Determination of the share of Zn replaced by Mg that sets the mean nearest-neighbour distance of Zn (hcp)

Calculations with PBEsol in GPAW determine which share of Zn replaced by Mg brings the mean nearest-neighbour distance of Zn (hcp) to 2.6507 Å, within 0.0100 Å. Only the settings 0, 33.3, 50, 83.3 and 100 % are accessible to the calculations.

At 0 %, the first calculation yields 2.6062 Å.
Because the starting setting lies at the edge of the range and its result is too low, the remaining settings all lie on one side. Of these, 50 % is run next and yields 2.6797 Å.
A straight line through the two latest results gives about 30 %. The nearest setting that can be used is 33.3 %. It gives 2.6548 Å.
This meets the target of 2.6507 Å within the tolerance, and the search is complete after three runs.